### Finding the biaxial strain in the (001) plane that gives In4N3Cl3 (Cm) its target mean nearest-neighbour distance

The question for In4N3Cl3 (Cm) is at which biaxial strain in the (001) plane its mean nearest-neighbour distance reaches 2.2153 Å, within 0.0008 Å. We answer it with PET-MAD-S 1.6+D3(BJ) calculations in UPET. We can run the calculations at -1, -0.5, 0, +0.5 and +1 % and at no other settings.

The first run, at 0 %, gives 2.2079 Å. So far the result is too low. We know that stretching a crystal usually moves its atoms apart, so that points to +0.5 % as the next setting. It gives 2.2117 Å. A linear estimate from the last two points puts the target near +0.97 %, so we run the closest setting, +1 %, and get 2.2157 Å. Close enough to the target of 2.2153 Å, so we are done after three runs.